Which share of Ta replaced by Al gives Ta2O5 (Pmmn) a lattice parameter a of 3.811 Å within 0.001 Å? Calculations with r2SCAN in the unnamed code answer this. Only 0, 6.25, 12.5 and 25 % can be used as settings for the runs.

We start at 12.5 % and obtain 3.821 Å. This is too high, and one run does not show which way to go. A second run at 0 % gives 3.836 Å.

The last two runs, joined by a straight line, point to about 20.8 %. At 25 %, the nearest setting available, the result is 3.810 Å. That matches the target of 3.811 Å within the tolerance, and the search stops here.

The runs, in the order in which they were made:

```
share replaced (%)  a (Å)
12.5                3.821
0                   3.836
25                  3.810
```